**Screening crystals of four elements for a target minimum direct gap**

Among 10 crystals of four elements, one with a minimum direct gap of 1.9 eV to within 0.1 eV is sought. Candidates are calculated one after another, using LDA in PySCF. Structural relaxation preceded the calculations and was carried out with PBEsol. The table below gives the known mean atomic mass of every candidate.

| candidate | mean atomic mass (u) |
|---|---|
| AlGa2InO6 (R3) | 37.7 |
| GePbSeS (Pmn2_1) | 97.7 |
| BaZrCl2O2 (P4mm) | 55.2 |
| Ba2ScTaO6 (Pmm2) | 59.7 |
| KLaTi2O6 (P4/mmm) | 37.0 |
| Al3GaSb2As2 (P-4m2) | 68.0 |
| AlGa3AsP3 (P3m1) | 50.5 |
| Pb3TeSeS (I4mm) | 143.4 |
| Cs2AgAsCl6 (Fm-3m) | 66.1 |
| Ba2AlSbO6 (Fm-3m) | 51.9 |

Within crystals of four elements, earlier results associate a higher mean atomic mass mostly with a smaller minimum direct gap, which guides the choice.

The first candidate is BaZrCl2O2, with a calculated minimum direct gap of 1.7 eV.

The result is too low. The next candidate therefore has a lower mean atomic mass: AlGa3AsP3, at 50.5 u, which gives 0.9 eV.

The result for AlGa3AsP3 moved away from the target, contrary to the rule of thumb, so the mean atomic mass alone does not determine the outcome. The search continues. As the result lies below the target, KLaTi2O6 is chosen next for its lower mean atomic mass of 37.0 u. It yields 2.0 eV.

This lies within the tolerance, which identifies this crystal as the one sought.